To find where the minimum direct gap of LaGaO3 (R-3c) comes to 2.84 eV, within 0.04 eV, we vary the biaxial strain in the (0001) plane and calculate each setting with PW91 in SIESTA. The atomic positions and cell shapes are relaxed beforehand with PBE. Each candidate setting must come from this list: -1.2, 0, +1.2 and +2.4 %.

A first calculation at +1.2 % yields 3.11 eV. This exceeds the target. A second setting, −1.2 %, tells us more: it gives 3.64 eV.

A linear estimate places the target around +2.4 %. We take the nearest setting, +2.4 %, and obtain 2.84 eV. That meets the target of 2.84 eV within the tolerance, so no further runs are needed.